# Determination of the pressure that yields a prescribed volume per atom in K3Sb (P6_3/mmc)

At which pressure does the volume per atom of K3Sb (P6_3/mmc) come to 36.7 Å³, within 0.5 Å³? This is determined below with PET-OMAD-S in UPET 0.3.1. The settings considered here are restricted to 0, 1.5, 3 and 4.5 GPa.

An initial run is made at 1.5 GPa and results in 37.7 Å³. It is known that pressure lowers the volume per atom. With the current value too high, the calculation was therefore repeated at 4.5 GPa, which yielded 33.1 Å³.

Since the target is bracketed by the runs at 1.5 GPa and 4.5 GPa, an intermediate setting, 3 GPa, is chosen. It yields 35.0 Å³. The search therefore ends without a suitable setting. Although 36.7 Å³ is bracketed by the results for 1.5 GPa and 3 GPa, neither is close enough. 1.5 GPa comes nearest, giving 37.7 Å³. By linear interpolation, the target would be reached at about 2.1 GPa.

In the table below, the runs are reproduced in the order in which they were made.

| pressure (GPa) | volume per atom (Å³) |
|---|---|
| 1.5 | 37.7 |
| 4.5 | 33.1 |
| 3 | 35.0 |